Which of 16 crystals that contain copper has a mean nearest-neighbour distance of 2.88 Å, within 0.02 Å? We calculate the mean nearest-neighbour distance for one candidate at a time, with PET-OMat-S in UPET. The mean atomic mass needs no new calculation. The table shows it for each candidate.

| candidate | mean atomic mass (u) |
|---|---|
| TaCu6W (P4/mmm) | 93 |
| GaCuS2 (P3m1) | 49 |
| HfCuGe (I4/mmm) | 105 |
| CdNi2Cu2Ge (P-6m2) | 72 |
| CuGe (P6/mmm) | 68 |
| TiZnCu2S4 (I-4) | 46 |
| CoCuTe4 (P2_1/c) | 105 |
| Zr3Cu4Pd (Im-3m) | 79 |
| Zn4Ni3Cu (I4/mmm) | 63 |
| In4CuAu (I422) | 120 |
| CdCu2O3 (I-4m2) | 48 |
| CuInS2 (I-42d) | 61 |
| CuAgS (Cmcm) | 68 |
| NbCu3Te2S2 (Cmm2) | 75 |
| YCuTe2 (P3m1) | 102 |
| Al2Cu3Ag (P3m1) | 59 |

Earlier results for crystals that contain copper show that those with a higher mean atomic mass mostly have a larger mean nearest-neighbour distance. We use this to guide the choice.

1. The first candidate is HfCuGe. Its mean nearest-neighbour distance comes out as 2.62 Å.
2. The result lies below the target. The next candidate needs a higher mean atomic mass. We take In4CuAu (120 u) and get 2.88 Å.

This crystal meets the target. No further calculation is needed.